# Crystals of space group Fm-3m screened for a prescribed volume per atom

This section describes a search among 12 crystals of space group Fm-3m for a volume per atom of 13.9 Å³, with a tolerance of 0.7 Å³. Calculations are performed with PBE in VASP 6.6.1, one candidate at a time. For all candidates, the mean atomic mass is available in advance, as listed below.

| candidate | mean atomic mass (u) |
|---|---|
| Mn2SiO6 | 26.00 |
| Zr3W | 114.38 |
| SiTe7 | 115.16 |
| TiIn2H6 | 31.51 |
| NbRu3 | 99.03 |
| Cu6O | 56.75 |
| B | 10.81 |
| SnS7 | 42.89 |
| NiGe3 | 69.15 |
| NiPdGe6 | 75.11 |
| MgZrF6 | 28.69 |
| CaPtCl6 | 55.98 |

The choice of candidates is guided by earlier results for crystals of space group Fm-3m, in which a higher mean atomic mass mostly goes with a larger volume per atom. The search starts with B, which gives 6.5 Å³. The last result falls short of the target. A candidate with a higher mean atomic mass is therefore calculated: SnS7 (42.89 u), which yields 17.8 Å³. A linear estimate from the last two results places the target near a mean atomic mass of 31.82 u. The closest remaining candidate is TiIn2H6, at 31.51 u, which yields 10.3 Å³. The search was concluded without a match after three runs. Based on the results obtained and the rule used to guide the search, the sought crystal is expected to have a mean atomic mass between 31.51 u and 42.89 u, but none of the untried candidates falls within this range. The closest result was obtained for TiIn2H6, with 10.3 Å³.